Goal: a lattice parameter c of 2.9345 Å ± 0.0040 Å for TaNbO4 (Cmmm), by varying the pressure. Calculations: MACE-MPA-0, MACE. Runs can be made at 0, 5, 10 and 20 GPa only.

At 5 GPa: 2.9467 Å. The current value is too high. As pressure usually shortens the lattice parameters, 20 GPa is the setting to try next. It gives 2.8874 Å. The last two runs, joined by a straight line, point to about 8.1 GPa. At 10 GPa, the closest available, the result is 2.9247 Å. The search ends without a match. The results for 5 GPa and 10 GPa enclose 2.9345 Å, yet both miss the tolerance, 10 GPa being closer with 2.9247 Å. A straight line gives about 7.8 GPa.